Selecting by formation energy from a set of crystals of four elements

Problem: among 10 crystals of four elements, find one with a formation energy within 0.100 eV/atom of -0.970 eV/atom. Method: r2SCAN, in the unnamed plane-wave code, calculating one candidate after another. For each candidate, the mean atomic mass is known in advance. It is listed here.

| candidate | mean atomic mass (u) |
|---|---|
| TiWCN (R3m) | 64.4 |
| CaCoNiSn2 (I-4m2) | 79.0 |
| ScAlMgO4 (R3m) | 22.9 |
| ZnAlCuSb2 (Pmmm) | 79.9 |
| Al4GaInN6 (Cm) | 31.4 |
| NaLiI6O16 (P-4) | 43.6 |
| Ba2NbInO6 (P4/mmm) | 57.8 |
| Al3GaP2N2 (P3m1) | 30.1 |
| Zn3Hg2SeS4 (R3m) | 80.5 |
| Pd2Pt2SiGe (P-6m2) | 117.3 |

We can be guided by a trend seen before in crystals of four elements: those with a higher mean atomic mass mostly have a higher formation energy. For the first candidate, ZnAlCuSb2, we obtain a formation energy of 0.253 eV/atom. Since the value is too high, we look for a lower mean atomic mass. Ba2NbInO6, at 57.8 u, gives -2.841 eV/atom. Drawing a straight line through the last two points, we expect the target near a mean atomic mass of 71.2 u. The closest remaining candidate is TiWCN, at 64.4 u, which yields -0.795 eV/atom. After three runs, the search ends without finding the crystal. The rule we followed and the values already computed point to a mean atomic mass somewhere between 57.8 u and 64.4 u. None of the remaining candidates lies in that window. Of all the results, that of TiWCN came closest, at -0.795 eV/atom.